The aim is to identify, from 14 crystals that contain calcium, a crystal whose effective electron mass equals 0.38 mₑ with a tolerance of 0.02 mₑ. Candidates are calculated one after another with PBEsol in Quantum ESPRESSO 7.5. Previously computed values of the band gap are collected for all candidates in the following table.

```
candidate           structure  band gap (eV)
Ca2PbO4                I4/mmm           1.50
CaWO4                I4_1/amd           4.35
CaLaAlO4                 I4mm           3.02
RbCaI3                   Pnma           3.36
SrCa2S3                 P-3m1           2.17
CaMgZnO3                 P3m1           1.82
CaMgCo4S8               F-43m           0.70
CaMg2AsP                 P3m1           1.21
SrCaTi2O6               Fm-3m           1.87
CaLiBr3      cubic perovskite           2.97
SrCa3Al6O13               R3m           3.71
Ca4SeO3                 Pm-3m           2.60
Ca4AsPO                P4/mmm           1.13
CaH12Cl2O6               P321           5.06
```

In the case of crystals that contain calcium, earlier work shows that a larger band gap is largely associated with a larger effective electron mass, and the search is steered accordingly.

CaLiBr3 is calculated first and gives 0.45 mₑ. The result is above the target, so SrCa2S3, with a smaller band gap of 2.17 eV, is calculated next and gives 0.40 mₑ. Agreement with 0.38 mₑ is achieved within the tolerance, identifying this crystal as the one sought.